For Ge3N4 (P6_3/m), we look for the biaxial strain in the (0001) plane that gives a minimum direct gap of 1.876 eV, accepting a deviation of 0.020 eV. The runs are done with GPAW at the PBEsol level. In this protocol, the allowed settings are fixed to 0, +0.5, +1 and +1.5 %. Intermediate settings cannot be run.

Run 1 is made at 0 %. Result: 1.981 eV.

Because the opening run was made at an extreme setting and already gave a value that is too high, the search can only move in one direction. We continue with +0.5 %, which yields 1.875 eV. That is close enough to the target, and no further run is needed.